Here I look among 12 crystals of three elements for one with a maximum zone-centre phonon frequency without LO shift of 532.1 cm⁻¹ within 20.0 cm⁻¹, calculating each candidate in turn with GFN1-xTB in tblite. Here is the volume per atom of each candidate as known from earlier calculations.

| candidate | volume per atom (Å³) |
|---|---|
| TaSi4Ge5 (I-4m2) | 22.74 |
| In5As3P2 (Cm) | 27.41 |
| Si7Ge4Sn3 (Cm) | 24.49 |
| B3AsN2 (C2/m) | 9.55 |
| Si2GeC (P-4m2) | 16.31 |
| Ga3InAs4 (P-43m) | 24.30 |
| Si2Ge3C (P3m1) | 19.91 |
| SiGe4Sn5 (Cm) | 27.98 |
| Ga3In2As5 (R3m) | 24.84 |
| In2AsP (Pm) | 27.25 |
| Si3SnC4 (P-43m) | 11.70 |
| AlGa2As3 (P3m1) | 23.21 |

In earlier results for crystals of three elements, the maximum zone-centre phonon frequency without LO shift is mostly lower when the volume per atom is larger. This tells me which candidate to try.

1. My first choice is SiGe4Sn5, which gives 347.1 cm⁻¹.
2. The value is too low, so the next candidate is Si7Ge4Sn3, with a smaller volume per atom of 24.49 Å³. It yields 467.2 cm⁻¹.
3. A linear estimate from the last two results gives a volume per atom of about 22.60 Å³. The closest remaining candidate is TaSi4Ge5 (22.74 Å³), which yields 343.0 cm⁻¹.
4. With TaSi4Ge5 I went further from the target, contrary to the rule of thumb. The volume per atom alone does not decide the matter, and I go on. Since that falls short, I pick Si2Ge3C, with the smaller volume per atom of 19.91 Å³. Its result is 521.8 cm⁻¹.

This crystal meets the requirement, and the search ends.